There are 13 crystals of space group R3m to choose from. We want one whose maximum zone-centre phonon frequency without LO shift is 788.01 cm⁻¹, to within 40.00 cm⁻¹. The maximum zone-centre phonon frequency without LO shift is calculated for each candidate in turn, with the unnamed plane-wave code at the PBEsol level. Earlier calculations give the mean nearest-neighbour distance of each candidate. The table below lists them.

\begin{tabular}{lr}
\hline
candidate & mean nearest-neighbour distance (Å) \\
\hline
In2B3As2P3 & 2.1154 \\
Ge11Pb3 & 2.5307 \\
Al2In3P5 & 2.4431 \\
ZnS & 2.3189 \\
Fe3PO7 & 1.7398 \\
ZnSnAsP & 2.4470 \\
CaPCN & 1.6562 \\
HfMoC & 2.1497 \\
AlIn4As2P3 & 2.5106 \\
Al5As3P2 & 2.4030 \\
Sc2AlIn2N5 & 2.2070 \\
In7As6P & 2.6152 \\
CaB3C3 & 1.6710 \\
\hline
\end{tabular}

In earlier results for crystals of space group R3m, candidates whose mean nearest-neighbour distance is larger mostly have a maximum zone-centre phonon frequency without LO shift that is lower. We rely on this when choosing.

The search begins with CaPCN, which gives 1806.35 cm⁻¹. Above target. The next choice is Al5As3P2, with a larger mean nearest-neighbour distance of 2.4030 Å. Its result is 448.64 cm⁻¹. A linear estimate from the last two points suggests a mean nearest-neighbour distance near 2.2163 Å. The closest remaining crystal is Sc2AlIn2N5, at 2.2070 Å. The result is 655.59 cm⁻¹. A straight line through the last two results puts the target at a mean nearest-neighbour distance of about 2.0816 Å. Of the remaining candidates, In2B3As2P3 comes nearest (2.1154 Å). It gives 799.95 cm⁻¹. The result is close enough to the target. So this crystal is the one we wanted.